At which biaxial strain in the (001) plane does the band gap of CuBSe2 (I-42d) reach 2.38 eV, within 0.01 eV? We answer this with HSE06 calculations in VASP. The crystal structures were relaxed beforehand with another method, r2SCAN. Keep in mind that runs can be done at 0, +0.5, +1 and +1.5 % and nowhere in between.

The search begins at 0 %, which gives 2.42 eV.

The first result, taken at an end of the range, was too high. That leaves settings on one side only, so we go on with +0.5 %, which yields 2.38 eV. That is close enough to 2.38 eV, so we stop.